**Finding the share of In replaced by Ga that gives InBPN (P3m1) a chosen lattice parameter c**

We look for the share of In replaced by Ga that gives InBPN (P3m1) a lattice parameter c of 5.36 Å, to within 0.02 Å. Each run is an r2SCAN calculation in the unnamed code. Each run must use one of the listed settings. These are 0, 33.3, 66.7 and 100 %.

We start at 0 %. The result is 5.69 Å.

At the end of the range, the first run gave a value that is too high. That leaves settings on one side only. Next is 33.3 %, which gives 5.57 Å.

By a straight line through the last two points, the target lies at about 92 %. The run at 100 %, the nearest setting, gives 5.36 Å.

That is close enough to 5.36 Å. The search stops after three runs.